Target ionisation energy in films with (100) faces

Goal: find, among 14 films with (100) faces, a crystal whose ionisation energy is within 0.10 eV of 7.89 eV. The ionisation energy of each candidate is calculated separately with PBE in GPAW 26.7.0. Before the property calculations, each structure was relaxed with PBEsol.

The candidates and their band gaps, as obtained in earlier calculations, are as follows.

```
candidate        crystal structure                     film  band gap (eV)
MgZnO2(100)                 Pmn2_1                    9.8 Å           2.15
Ti4SeO7(100)                     –  12 Å, Se at the surface           1.18
CdSO4(100)                  Pmn2_1                   16.3 Å           2.93
Al4GaP5(100)                   I-4                   13.0 Å           0.84
SiGeSn2O8(100)                Cmm2                    9.6 Å           0.96
AlGa2As2P(100)               I-4m2                    5.9 Å           0.25
Zn2HgTe2Se(100)               Imm2                    8.6 Å           1.23
Al2GaAs2P(100)                Imm2                    5.9 Å           0.27
Cd5SeS4(100)                  Imm2                    6.2 Å           1.78
Si3GeC2(100)                  Imm2                    6.4 Å           0.35
SiGeO4(100)                P-42_1m                    6.5 Å           2.96
TiGeO4(100)                 Pmn2_1                    5.8 Å           2.98
AlIn4Sb5(100)                 Imm2                    6.9 Å           0.19
Zr2Hf3O10(100)                   –   9 Å, Zr at the surface           2.96
```

Within films with (100) faces, earlier results link a larger band gap to a higher ionisation energy in most cases. Candidates are chosen with this in mind.

The search begins with Ti4SeO7(100), which gives 6.47 eV. Too low. Next is MgZnO2(100), whose band gap is larger at 2.15 eV. Result: 5.71 eV. The result for MgZnO2(100) moved away from the target, against the rule of thumb, so the band gap is not all that counts. The search continues. Since the value is below the target, the next candidate has a larger band gap: TiGeO4(100) at 2.98 eV, giving 7.92 eV. The search therefore ends: this is the crystal sought.